The aim is to find the biaxial strain in the (001) plane at which the volume per atom of CsIn2Ag2As3 (P-4m2) reaches 26.452 Å³, within 0.030 Å³. Calculations with PBEsol in VASP 6.6.1 are used to answer this. Calculations are available only at the settings -0.75, 0, +0.75 and +1.5 %.

Starting at 0 %, the calculation produces 26.127 Å³.

The value so far is too low. Since stretching a crystal usually gives it more volume, the next run used +1.5 %, which gave 26.437 Å³. That result is within the tolerance, and the search is complete after two runs.